Among 11 crystals that contain phosphorus, we look for one with an effective hole mass of 0.28 mₑ, within 0.02 mₑ. The effective hole mass is calculated for one candidate at a time with PBE in GPAW. These calculations start from structures that had already been relaxed, using PBEsol rather than the method applied here. For each of the candidates, the minimum direct gap is known from previous calculations:

```json
[
  {"candidate": "Ga5As2P3", "structure": "Imm2", "minimum direct gap (eV)": 1.3},
  {"candidate": "Si2As3PO14", "structure": "P1", "minimum direct gap (eV)": 2.8},
  {"candidate": "LiAlPF", "structure": "P6_3mc", "minimum direct gap (eV)": 1.7},
  {"candidate": "AlP", "structure": "zinc blende", "minimum direct gap (eV)": 3.2},
  {"candidate": "MgGeP2", "structure": "I-42d", "minimum direct gap (eV)": 1.4},
  {"candidate": "Al5As2P3", "structure": "Imm2", "minimum direct gap (eV)": 1.3},
  {"candidate": "Al3Ga3As4P2", "structure": "P3m1", "minimum direct gap (eV)": 1.1},
  {"candidate": "Al12BiSb2As3P6", "structure": "P1", "minimum direct gap (eV)": 0.7},
  {"candidate": "ZnAgPS4", "structure": "I-4", "minimum direct gap (eV)": 2.4},
  {"candidate": "Al4GaP5", "structure": "I-4", "minimum direct gap (eV)": 2.1},
  {"candidate": "AlGa2AsP2", "structure": "Cm", "minimum direct gap (eV)": 1.7}
]
```

In earlier results for crystals that contain phosphorus, the minimum direct gap and the effective hole mass have mostly risen together, so that a larger minimum direct gap meant a larger effective hole mass. The search follows this trend. For Si2As3PO14, tried first, the effective hole mass is 2.40 mₑ. This is too high, so the next candidate should have a smaller minimum direct gap: Al12BiSb2As3P6, with 0.7 eV. It gives 0.24 mₑ. Since the value falls short, the search moves to Al3Ga3As4P2, whose minimum direct gap of 1.1 eV is larger. It gives 0.21 mₑ. With Al3Ga3As4P2, the value went the wrong way despite the rule of thumb. Clearly the minimum direct gap is not the only factor, and the search continues. To bring the value up toward the target, we take Ga5As2P3, with a larger minimum direct gap of 1.3 eV. Its result is 0.17 mₑ. Contrary to what the minimum direct gap suggested, Ga5As2P3 takes the result further from the target. The rule of thumb has its limits, and we carry on. To bring the value up toward the target, we take MgGeP2, with a larger minimum direct gap of 1.4 eV. Its result is 0.28 mₑ. With this, the target of 0.28 mₑ is met within the tolerance, and the search among the crystals is over.